## A search over share of B replaced by Ga for the wanted Poisson's ratio of BP (zinc blende)

The goal is a Poisson's ratio of 0.234 for BP (zinc blende), within 0.003. We look for the share of B replaced by Ga that gives it. The runs use PBEsol in VASP. Nothing between the listed points is computed. The available settings are 0, 25, 50, 75 and 100 %.

At 25 %, the first run gives 0.182. This falls short. One run cannot show the direction, so we check 50 %. It gives 0.211.

A linear estimate from the last two points puts the target near 70 %. We run at 75 %, the closest available setting. That gives 0.232. This meets the target 0.234 within the tolerance. No more runs are needed.